**Choosing from crystals of four elements on the basis of mean nearest-neighbour distance**

Among 12 crystals of four elements, one is sought whose mean nearest-neighbour distance lies within 0.020 Å of 2.179 Å. The mean nearest-neighbour distance is obtained candidate by candidate from PBE calculations in SIESTA 5.4.2.

The known mean atomic masses of the candidates are as follows.

```
candidate	structure	mean atomic mass (u)
Cu2ZnSnS4	I-4	55
TiNbMo2N4	Cm	49
ZrTaCN	P4/mmm	75
Cr3Al2WC2	P3m1	52
Cd2Hg2SO3	P4/mmm	88
TaNb2CN2	P-6m2	68
ZrHfCo4Ge4	Cmmm	80
Li2TiCu2S4	I-42m	35
Al3GaIn2As6	P3m1	69
CdHg3Se2S2	P3m1	117
Y2TaNbO8	P-1	48
AlGa4As4P	R3m	64
```

Among crystals of four elements, a higher mean atomic mass has mostly gone with a larger mean nearest-neighbour distance in earlier results, and the choice is guided by this.

The first calculation, for Y2TaNbO8, yields 2.025 Å. With the result below the target, TaNb2CN2 follows, having a mean atomic mass of 68 u, which is higher. Its result is 2.232 Å. The straight line through the two most recent results meets the target at a mean atomic mass of about 63 u. Nearest of the rest is AlGa4As4P, at 64 u, with a result of 2.465 Å. Against expectation, the result for AlGa4As4P is further off, and the mean atomic mass alone cannot be relied upon. With the result above the target, TiNbMo2N4 follows, having a mean atomic mass of 49 u, which is lower. Its result is 2.097 Å. Drawing a straight line through the two latest results gives a mean atomic mass of roughly 52 u. Cr3Al2WC2, with 52 u, is nearest among those remaining and returns 2.166 Å. The result falls within the tolerance of the target, so this is the crystal being sought.